For Ca3SiSe (Imma), the question is which biaxial strain in the (001) plane gives a maximum zone-centre phonon frequency without LO shift of 285.5 cm⁻¹, within 0.8 cm⁻¹. Calculations with PBEsol, run in the unnamed plane-wave code, are used to answer it. The data set covers the settings -3, -2, -1 and 0 % and no others.

We begin at -3 %, where the calculation gives 300.7 cm⁻¹.
The search began at one boundary of the settings, where the value proved too high. Moving to the only side left, it tries -2 % and finds 295.7 cm⁻¹.
The last two results, joined by a straight line, reach the target at about 0.0 %. Taking the nearest available setting, 0 %, gives 285.5 cm⁻¹.
This is close enough to 285.5 cm⁻¹ to stop, after three runs in total.